**Finding the biaxial strain in the (001) plane for a set density in Al3Ga3Fe2 (P2/m)**

This entry finds the biaxial strain in the (001) plane at which the density of Al3Ga3Fe2 (P2/m) reaches 5.217 g/cm³, within 0.005 g/cm³. Calculations with PET-OMat-S in UPET 0.3.1 supply each value. Only the settings 0, +0.5, +1 and +1.5 % are available for this search.

A first run at 0 % returns 5.252 g/cm³. The current value is too high. It is known that stretching a crystal usually lowers its density. This points the search to +1 %, and the run there gives 5.188 g/cm³. A straight line through the two latest results meets the target near +0.55 %. The closest available setting is +0.5 %, which gives 5.220 g/cm³. This meets the target: +0.5 % gives 5.220 g/cm³, after three runs.

The runs above are summarized in the next table, in the order in which they took place.

```json
[
  {"strain (%)": 0, "density (g/cm³)": 5.252},
  {"strain (%)": 1, "density (g/cm³)": 5.188},
  {"strain (%)": 0.5, "density (g/cm³)": 5.220}
]
```